Crystals of space group I4mm: a search by maximum zone-centre phonon frequency without LO shift

We search 12 crystals of space group I4mm for one with a maximum zone-centre phonon frequency without LO shift of 483.8 cm⁻¹, allowing 30.0 cm⁻¹ either way. Each candidate is calculated on its own, with PET-MAD-S 1.6 in UPET. The table below lists the mean nearest-neighbour distance for each candidate, taken from earlier calculations.

```
candidate,mean nearest-neighbour distance (Å)
HfWO5,1.8598
HfMoS5,2.2873
Pb5Te3SeS,3.0757
ScInBiN3,2.2750
SrPd2AsP,2.5941
Cs2SnI5Br,3.0990
Sc4Al2InN7,2.0966
ZrWO5,1.8643
LaAl3Ag,2.6984
TaSbO5,1.8965
TiWO5,1.8421
SrAgSi3,2.6764
```

To choose well, we use what earlier results show for crystals of space group I4mm, namely that a larger mean nearest-neighbour distance mostly comes with a lower maximum zone-centre phonon frequency without LO shift.

1. We begin with ScInBiN3, and the result is 546.1 cm⁻¹.
2. Too high. So we look for a larger mean nearest-neighbour distance and choose HfMoS5, at 2.2873 Å. Its result is 500.4 cm⁻¹.

We have found our crystal, so the search is finished.